I tried to determine the biaxial strain in the (001) plane at which Ti2Ta5Ru7 (P4/mmm) reaches a mean nearest-neighbour distance of 2.674 Å, allowing a deviation of 0.001 Å. All runs were done with PBEsol in VASP 6.6.1. Only -0.75, 0, +0.75 and +1.5 % could be used as settings in my runs.

At -0.75 %, where I began, the value came out as 2.670 Å.

Because stretching a crystal usually moves its atoms apart, and my value was too low, I tried 0 % next and obtained 2.674 Å. The result is within the tolerance, which ended the search after two runs.